Our target is a mean nearest-neighbour distance of 2.6497 Å, within 0.0080 Å, among 14 crystals of space group Pmmm. Candidates are calculated one at a time with EAM in LAMMPS 22 Jul 2025.

Below, the candidates are listed together with their known mean atomic mass.

```
candidate,mean atomic mass (u)
Fe11NiPt4,91
Fe2Co2Ni2PdPt,81
FePd3,94
Co2PdPt,105
TaCuAgPt,137
Fe2Ni3Au3,110
CoNi4PdPt2,99
FeCo2Pd,70
CoNi2Pt,93
FeNiPdPt,104
FePd2Pt,116
FeCoNiPd,70
PdPt3,173
NiAgW2,134
```

Among crystals of space group Pmmm, a higher mean atomic mass has mostly gone together with a larger mean nearest-neighbour distance in earlier results. This trend guides which candidate we try next.

The first candidate is Fe2Ni3Au3, with a mean nearest-neighbour distance of 2.6052 Å. The value lies below the target, so we move to FePd2Pt, whose higher mean atomic mass of 116 u should help. It gives 2.6506 Å. This is close enough to 2.6497 Å to satisfy the tolerance, and we take this crystal as the result.